**Films with (010) faces screened for work function**

Target: a work function of 4.60 eV, within 0.06 eV. Candidates: 9 films with (010) faces. Method: PBE in SIESTA, one candidate per run. Values of mean nearest-neighbour distance for each candidate, from earlier calculations, are listed below.

```
candidate,crystal structure,film,mean nearest-neighbour distance (Å)
NbMo2(010),Fmmm,4.5 Å,2.611
NiPdGe2(010),Pmn2_1,11.3 Å,2.464
ZrPtGe2(010),Pmn2_1,12.5 Å,2.645
NiPdSiGe(010),–,"12 Å, Ge at the surface",2.397
In2Ni3Bi2(010),C2/m,10.4 Å,2.629
LiTaO3(010),Cmcm,3.8 Å,1.906
PtIrO4(010),Cmmm,9.7 Å,1.984
Pt3Ge(010),C2/m,7.8 Å,2.512
PtSi(010),Pnma,3.6 Å,2.472
```

The selection uses a trend from earlier results for films with (010) faces: where the mean nearest-neighbour distance is larger, the work function is mostly smaller.

The first candidate is In2Ni3Bi2(010). Its work function comes out as 3.99 eV. Since the value is below the target, NiPdSiGe(010) is chosen next for its smaller mean nearest-neighbour distance of 2.397 Å. It yields 4.58 eV. The result matches the target, which identifies this crystal as the one sought and ends the search.